**Selecting from arsenic-doped crystals by substitution energy**

Which of 12 arsenic-doped crystals has a substitution energy of 0.566 eV, within 0.100 eV? We answer this by calculating the substitution energy with PBEsol in the unnamed code, one candidate after the other. Earlier calculations have already provided the change in volume per atom of these candidates. They are listed here.

| candidate | crystal structure | defect | change in volume (%) |
|---|---|---|---|
| PtGe | Pnma | As-doped, cell of 32 atoms | 0.368 |
| MgCdSeS | Pmm2 | As-doped, cell of 32 atoms | 0.905 |
| WP2 | C2/m | As-doped, cell of 36 atoms | 0.615 |
| MnNiP | P-62m | As-doped, cell of 27 atoms | 1.331 |
| NiCN2 | Cmcm | As-doped, cell of 32 atoms | 5.163 |
| Ta2WMoP4 | Amm2 | As-doped, cell of 24 atoms | 0.900 |
| MnCN2 | R-3m | As-doped, cell of 32 atoms | 4.974 |
| WSiGe | Cm | As-doped, cell of 36 atoms | 0.639 |
| Co | hcp | As-doped, cell of 36 atoms | 0.516 |
| La2Sb | I4/mmm | As-doped, cell of 30 atoms | -1.211 |
| Zn3Ga2Se6 | R3 | As-doped, cell of 33 atoms | -0.446 |
| HfTiSi2 | Pmn2_1 | As-doped, cell of 32 atoms | 0.342 |

To choose the next candidate, the workflow relies on earlier results for arsenic-doped crystals: in these, a larger change in volume per atom mostly comes with a higher substitution energy. First up is As-doped Co, with a result of -0.345 eV. The result is below the target. We move to a crystal with a larger change in volume per atom, As-doped MgCdSeS at 0.905 %, and obtain 2.792 eV. Drawing a straight line through the last two results, we expect the target near a change in volume per atom of 0.629 %. The closest remaining candidate is As-doped WSiGe at 0.639 %, which gives 0.981 eV. The result is above the target. We move to a crystal with a smaller change in volume per atom, As-doped WP2 at 0.615 %, and obtain 0.632 eV. Since this matches 0.566 eV within the tolerance, the search ends with this crystal.